The workflow calculates the density of 11 crystals of space group Pm, one at a time. It stops when a result lies within 0.300 g/cm³ of 3.986 g/cm³. The calculations use PBE in VASP 6.6.1.

The table below gives the known mean atomic mass of each candidate.

```
candidate     mean atomic mass (u)
Co3PdSi4                      49.4
Al3As3N8                      29.8
Zn2Hg2Te3Se                  124.2
Hf4W2C3N3                     96.6
Cu9Ag3Sn4                     85.6
HfSiGe3SnAs8                  81.6
Pd4Pt2SiGe2                  109.9
Mo2SiGe3                      73.0
Hf2TiNiSi4                    72.0
Zr4Ti3VSi8                    49.0
Pd4Ir2SiGe2                  109.3
```

In earlier results for crystals of space group Pm, the mean atomic mass and the density mostly rise together. Candidates with a higher mean atomic mass are therefore expected to have a higher density. This guides the choice.

1. HfSiGe3SnAs8 is calculated first. It gives 4.999 g/cm³.
2. The result lies above the target. The search moves to a lower mean atomic mass. The next candidate is Hf2TiNiSi4, with 72.0 u. It yields 7.752 g/cm³.
3. The rule of thumb fails for Hf2TiNiSi4, whose result moved away from the target. This shows that the mean atomic mass does not explain everything. The search proceeds. Since the value is too high, the next crystal needs a lower mean atomic mass. Al3As3N8 has a mean atomic mass of 29.8 u. Its calculated value is 4.098 g/cm³.

The calculation for Al3As3N8 yields 4.098 g/cm³, which satisfies the target. No further candidates are needed. The search used three runs.